This search targets a minimum direct gap of 4.094 eV (within 0.100 eV) among 10 crystals of four elements. I calculate candidates one by one with PBEsol in SIESTA. Earlier calculations give the volume per atom for each candidate, as summarised below.

```
candidate           volume per atom (Å³)
Zr2HfGeS8 (C222)                    23.4
BiCN2F (Cmcm)                       12.8
Sr2TaInO6 (C2/m)                    13.4
Zn2CdHg2S5 (Imm2)                   22.9
Cs2AgSbBr6 (Fm-3m)                  34.3
Cs2Pb2I3Br3 (Cmmm)                  45.4
Mg2CdWO6 (Imm2)                     15.0
Na2InAgF6 (Fm-3m)                   17.0
La2MgSiO6 (R-3)                     11.0
MgCdHgTe3 (P3m1)                    34.4
```

For crystals of four elements, earlier results indicate that the minimum direct gap is mostly smaller where the volume per atom is larger. This guides my choice.

I begin with Cs2AgSbBr6 and find a minimum direct gap of 1.878 eV. With the result below the target, I move to Mg2CdWO6, whose volume per atom of 15.0 Å³ is smaller. The calculation gives 1.803 eV. Contrary to the rule of thumb, Mg2CdWO6 lies further from the target, which shows that the volume per atom alone does not decide the outcome. Since the value is too low, the next candidate should have a smaller volume per atom. I take La2MgSiO6 (11.0 Å³), which yields 4.066 eV. The value agrees with 4.094 eV within the tolerance, so this crystal is the answer to the search.